The aim here is to find the share of Cd replaced by Zn at which the volume per atom of CdCuAg (Imma) reaches 15.983 Å³, to within 0.060 Å³. This was done with calculations using PBEsol in VASP 6.6.1. In practice, runs were possible at the following settings and no others: 0, 25, 50, 75 and 100 %.

The search began with a run at 75 %, giving 15.529 Å³. This is too low. One result is not enough to tell which way to move, so a second run was done at 100 %, and it gives 15.203 Å³. A straight line through the last two runs reaches the target at about 40 %. The nearest available setting is 50 %, which gives 15.848 Å³. The value moved towards the target without reaching it, so 25 % was tried next and gives 16.142 Å³. The search found no setting within the tolerance. The results for 25 % and 50 %, which are neighbours, lie on either side of the target of 15.983 Å³. Of these, 50 % is closer, with 15.848 Å³. By linear interpolation, the target would be reached at about 39 %.